Crystals that contain ruthenium with a desired density of states near the Fermi level

Which of 9 crystals that contain ruthenium has a density of states near the Fermi level of 0.48 states/eV per atom, within 0.03 states/eV per atom? We calculate the density of states near the Fermi level one candidate at a time with PBEsol in GPAW 26.7.0.

Already known for all candidates is the mean atomic mass, shown below.

```
candidate     structure  mean atomic mass (u)
LaMnRuSi2         I-4m2                  70.2
RuPbP2              R3m                  92.6
Ir3Ru4Re           P3m1                 145.9
CuAgRhRu          F-43m                  93.8
NbCo3Cu3Ru        P-4m2                  70.2
RuWN2              P3m1                  78.2
NiAgRu2          I4/mmm                  92.2
SrRuO3           P4/mbm                  47.3
NbRu2       cubic Laves                  98.3
```

Earlier results for crystals that contain ruthenium show that a higher mean atomic mass mostly goes with a higher density of states near the Fermi level, which guides the choice.

The first candidate, RuPbP2, gives 0.67 states/eV per atom. Too high. A lower mean atomic mass is needed, so RuWN2 (mean atomic mass 78.2 u) is calculated, giving 0.57 states/eV per atom. The value is too high. LaMnRuSi2, with a lower mean atomic mass (70.2 u), gives 0.50 states/eV per atom. This crystal is the one sought, and the search ends.